We want to find the strain along [001] under uniaxial stress at which SiO2 (rutile) attains a birefringence of 0.068, to within 0.002. This is done with a series of calculations using PBEsol in VASP 6.6.1. In answering it, we can draw only on calculations at 0, +1.5, +3 and +4.5 %, the settings at which runs are possible.

We begin at +1.5 %, where the calculation yields 0.059. So far the value is below the target. To learn which way to go, we make a second run at +4.5 %, and it returns 0.079. From the last two points, a straight line hits the target at about +2.9 %. Running at +3 %, as close as the settings allow, yields 0.069. After three runs, the setting +3 % gives 0.069, which satisfies the target of 0.068.